This entry determines the pressure at which WMo (R-3m) attains a lattice parameter a of 2.9309 Å, within a tolerance of 0.0030 Å. The calculations use PET-OMAD-S and were run in UPET. Only the settings 0, 3, 6 and 12 GPa are accessible to calculation.

The initial run is made at 0 GPa. It gives 2.9832 Å.

The next run uses 3 GPa and gives 2.9693 Å. This setting was chosen because the value so far was too high, and pressure usually shortens the lattice parameters.

According to a straight line through the last two points, the target lies at about 11.3 GPa. Of the available settings, 12 GPa is nearest. It yields 2.9304 Å.

It agrees with the target of 2.9309 Å within the tolerance, which concludes the search.